Among 9 films with (101) faces, we seek an electron affinity of 3.20 eV, allowing a deviation of 0.08 eV. Calculations with r2SCAN in GPAW proceed one candidate at a time. Earlier calculations give the band gap of each candidate, as the following table lists.

```
candidate,crystal structure,film,band gap (eV)
RbInTe2(101),I4/mcm,8.5 Å,1.73
TlSe(101),I4/mcm,8.1 Å,1.16
GeO2(101),rutile,4.8 Å,4.14
SiGe2(101),I4_1/amd,"7.7 Å, H-capped",1.51
Hf2N2O(101),I4/mmm,11.2 Å,2.75
ZnIn2Se4(101),I-42m,10.2 Å,1.44
CaWO4(101),I4_1/a,14.2 Å,4.56
TlS(101),I4/mcm,5.1 Å,1.68
InTlTe2(101),I4/mcm,10.9 Å,1.11
```

The choice of the next candidate follows a trend seen in earlier results for films with (101) faces: a larger band gap mostly comes with a smaller electron affinity. The search starts with Hf2N2O(101). Its electron affinity is 2.43 eV. The value lies below the target. We therefore choose TlS(101), with a smaller band gap of 1.68 eV, and obtain 3.45 eV. The last two results, joined by a straight line, point to a band gap of about 1.94 eV. Of the candidates left, RbInTe2(101) (1.73 eV) comes closest, and its calculation returns 3.12 eV. Here the result agrees with the target of 3.20 eV, which identifies this crystal as the one sought.